# Reaching a set uniaxial stress in MgSiN2 (I-42d) by changing the strain along [001] under uniaxial stress

The question is at which strain along [001] under uniaxial stress the uniaxial stress of MgSiN2 (I-42d) reaches -0.720 GPa, within 0.080 GPa. We answer it with PBEsol calculations in ABINIT. Any run has to use one of -1, -0.5, +0.5 and +1 %. Settings in between are not available.

The first calculation is at +1 %, and it gives 0.789 GPa.

The current value is too high, and more stretching needs more tensile stress. So the next run uses -0.5 %. The result is -0.378 GPa.

Drawing a line through the last two points puts the target near -0.94 %. We take -1 %, the closest option, and get -0.737 GPa.

That is within the tolerance, so the search stops here.